### Density of Sr2CrN3 (P-1) as a function of pressure: locating a target value

The aim is to find the pressure at which the density of Sr2CrN3 (P-1) reaches 5.018 g/cm³, to within 0.030 g/cm³. This is answered with PET-OMat-S calculations in UPET. It should be borne in mind that the workflow permits runs at 0, 3, 6 and 12 GPa alone.

Run one is made at 0 GPa and gives 4.707 g/cm³. It is known that pressure raises the density. With the present value too low, the search therefore moves to 6 GPa, which returns 5.008 g/cm³. That lies within tolerance of the target of 5.018 g/cm³, and the search stops after two runs.